Out of 11 crystals that contain yttrium, we want the one with a formation energy of -3.17 eV/atom, within 0.10 eV/atom. Candidates are calculated in turn with r2SCAN, using VASP 6.6.1.

Earlier calculations provide the mean nearest-neighbour distance for every candidate, listed in the following table.

```
candidate   structure  mean nearest-neighbour distance (Å)
YMgAu           P-62m                               2.8680
Y4Ti3SnO14       R-3m                               2.0309
La2YAlO6          R-3                               2.0501
CaY2Se4        spinel                               2.8335
Y2PTe2S         P-3m1                               2.8143
LaYO3            P3m1                               2.3285
Y3InP4          Pm-3m                               2.8321
Y3AlN4           R-3m                               2.3339
LaYSc2O6          R32                               2.1249
Y3Sc2InN6        P3m1                               2.3544
YSc2As3        P4/mmm                               2.7626
```

Among crystals that contain yttrium, a larger mean nearest-neighbour distance has mostly gone with a higher formation energy in earlier results. That guides which candidate we try.

1. The first calculation, for LaYSc2O6, gives a formation energy of -3.83 eV/atom.
2. Since that is too low, we choose LaYO3, with a larger mean nearest-neighbour distance of 2.3285 Å, and obtain -3.79 eV/atom.
3. Below the target, so a larger mean nearest-neighbour distance is next: Y3Sc2InN6 with 2.3544 Å. Result: -1.70 eV/atom.
4. Since that is too high, we choose Y3AlN4, with a smaller mean nearest-neighbour distance of 2.3339 Å, and obtain -1.71 eV/atom.

Look at the interval first. The rule and the results put the wanted mean nearest-neighbour distance between 2.3285 Å and 2.3339 Å. Then look at what is still untried: none of it lands in that interval. That leaves LaYO3 as the closest result, at -3.79 eV/atom, after four runs.